For CoCu2 (I4/mmm), the thickness of a film with (001) faces giving a mean nearest-neighbour distance of 2.5246 Å, within 0.0004 Å, is located through EAM calculations in LAMMPS 22 Jul 2025. The answer must come from runs at 5.5, 11, 16.5 and 22 Å, since these are the only settings that can be computed.

The first run, at 5.5 Å, gives 2.5194 Å. The opening run at the end of the available range fell short of the target. With one side excluded, 11 Å is tried next. It gives 2.5244 Å. This is close enough to 2.5246 Å. The search is complete.